### Identifying a crystal with a required band gap among crystals that contain lead

This section describes a search among 13 crystals that contain lead for a band gap of 1.59 eV (tolerance 0.09 eV). Candidates were calculated sequentially with WC in Elk. The crystal structures had previously been relaxed with r2SCAN.

The mean atomic mass of each candidate is already known and is listed below.

```json
[
  {"candidate": "SrPb3O4 (Pm-3m)", "mean atomic mass (u)": 96.7},
  {"candidate": "SrHf2PbO6 (P4/mmm)", "mean atomic mass (u)": 74.8},
  {"candidate": "Li2CdPb (P-6m2)", "mean atomic mass (u)": 83.4},
  {"candidate": "MgPbS2 (P3m1)", "mean atomic mass (u)": 73.9},
  {"candidate": "Ni3Pb2S2 (R-3m)", "mean atomic mass (u)": 93.5},
  {"candidate": "SrPbPBr (Pmm2)", "mean atomic mass (u)": 101.4},
  {"candidate": "PbTe (P6_3/mmc)", "mean atomic mass (u)": 167.4},
  {"candidate": "NaPb3 (P4/mmm)", "mean atomic mass (u)": 161.1},
  {"candidate": "CaPbBi2 (P4/mmm)", "mean atomic mass (u)": 166.3},
  {"candidate": "SnPbO3 (P4mm)", "mean atomic mass (u)": 74.8},
  {"candidate": "PbTiO3 (cubic perovskite)", "mean atomic mass (u)": 60.6},
  {"candidate": "PbO (rock salt)", "mean atomic mass (u)": 111.6},
  {"candidate": "PbZrO3 (cubic perovskite)", "mean atomic mass (u)": 69.3}
]
```

The choice of the next candidate draws on earlier results for crystals that contain lead, in which a higher mean atomic mass was mostly accompanied by a smaller band gap.

For NaPb3, taken first, the result is 0.00 eV. The value lies below the target. The next candidate, SrPbPBr, has a lower mean atomic mass of 101.4 u and yields 0.15 eV. The result is under the target, so we moved to PbTiO3, a crystal with a lower mean atomic mass (60.6 u). Its value is 1.58 eV. Its value matches the target of 1.59 eV within the tolerance, so this is the crystal being looked for.